The question here is what biaxial strain in the (100) plane brings the volume per atom of AgInTe2 (I-42d) to 33.745 Å³, within 0.030 Å³. Runs with r2SCAN+SOC in the unnamed plane-wave code are used to find it. Within this data set, results can only be looked up at -2.4, -1.6, -0.8 and 0 %.

The first run, at −2.4 %, gives 33.544 Å³.

We know that stretching a crystal usually gives it more volume. With the value so far too low, the next run is placed at −1.6 %. It gives 33.743 Å³.

That lies close enough to the target of 33.745 Å³, so no further runs are needed.